### Films that contain hafnium screened by density of states near the Fermi level

This search looks among 12 films that contain hafnium for a density of states near the Fermi level of 0.90 states/eV per atom within 0.04 states/eV per atom. Candidates are taken one by one, and each is calculated with PBE in Quantum ESPRESSO.

From earlier calculations we already know the mean nearest-neighbour distance of every candidate, as the following table shows.

```
candidate       crystal structure                    film  mean nearest-neighbour distance (Å)
Hf3O8(010)                   Cmmm                   5.6 Å                                2.031
Hf3TiC2N2(110)               P4mm                  11.4 Å                                2.169
HfNi2Si2(100)              I4/mmm                   7.5 Å                                2.360
Hf4ZnSi(100)                 I422                   9.9 Å                                2.716
HfRh3(111)             Cu3Au type                   4.5 Å                                2.655
HfSn2(0001)                P6_222                   5.1 Å                                2.908
HfWN2(11-20)                P-6m2                   5.5 Å                                2.120
Hf2Ta3C5(110)              I4/mmm                   9.1 Å                                2.179
Hf2Ti3N5(110)                   –  8 Å, Hf at the surface                                2.108
Hf2TaC3(001)               I4/mmm                  20.6 Å                                2.239
HfTaSi(110)                  Fmmm                   4.5 Å                                2.660
ZrHf(10-10)                  R-3m                   4.6 Å                                2.982
```

Earlier results for films that contain hafnium show that those with a larger mean nearest-neighbour distance mostly have a higher density of states near the Fermi level, and we use this to guide the choice.

1. The first candidate is ZrHf(10-10), and its density of states near the Fermi level comes out as 1.84 states/eV per atom.
2. Because the last result is too high, the next choice is HfNi2Si2(100), a crystal with a smaller mean nearest-neighbour distance (2.360 Å). It gives 0.84 states/eV per atom.
3. Because the last result is too low, the next choice is HfTaSi(110), a crystal with a larger mean nearest-neighbour distance (2.660 Å). It gives 0.75 states/eV per atom.
4. With HfTaSi(110), the result moved the wrong way. The rule of thumb is only a rough guide, and the mean nearest-neighbour distance is not all that matters. We carry on. Because the last result is too low, the next choice is Hf4ZnSi(100), a crystal with a larger mean nearest-neighbour distance (2.716 Å). It gives 0.93 states/eV per atom.

This matches the target of 0.90 states/eV per atom within the tolerance, so this crystal is the one we were looking for, found after four runs.